**Target density of Mg3Al2O6 (R3m) reached through the pressure**

Calculations with SevenNet-l3i5 in SevenNet are used to find the pressure at which Mg3Al2O6 (R3m) has a density of 3.278 g/cm³, to within 0.010 g/cm³. No settings other than 0, 4, 8 and 12 GPa were considered in the runs.

Starting at 0 GPa, a value of 3.123 g/cm³ is obtained. The result is too low, and pressure raises the density. The next setting is therefore 4 GPa, for which 3.201 g/cm³ is obtained. Linear estimation from the last two results gives about 7.9 GPa. At 8 GPa, the nearest setting available, 3.276 g/cm³ is obtained. The target of 3.278 g/cm³ is met within the tolerance, and the search is stopped.